Search over biaxial strain in the (001) plane for the target volume per atom of Ni2SiGe (Pmc2_1)

This memo records a search for the biaxial strain in the (001) plane at which Ni2SiGe (Pmc2_1) has a volume per atom of 12.854 Å³, within 0.020 Å³, using PBEsol in SIESTA 5.4.2. Calculations can be carried out for -1.2, 0, +1.2 and +2.4 % only, and at no other setting.

The search starts at 0 %, which gives 12.527 Å³. Stretching a crystal usually gives it more volume. With the value too low, this points to +2.4 % as the next setting. Result: 12.859 Å³. 12.859 Å³ at +2.4 % is within tolerance. The search is complete. Interpolating between the runs places the exact value of 12.854 Å³ near +2.36 %.